The question for ZrTiSn2O6 (P4/mmm) is which pressure gives a band gap of 1.077 eV within 0.005 eV. Runs with PBEsol in Quantum ESPRESSO 7.5 settle it. The available runs cover 0, 4, 8 and 12 GPa and no other settings.

We start at 0 GPa and obtain 1.139 eV.

Run one was made at the edge of the available settings. Its value was too high, which leaves settings on one side only. Setting 4 GPa comes next and gives 1.107 eV.

A straight line through the last two runs reaches the target at about 7.8 GPa. The nearest available setting is 8 GPa, which gives 1.074 eV.

That meets the target of 1.077 eV within the tolerance. The search ends after three runs.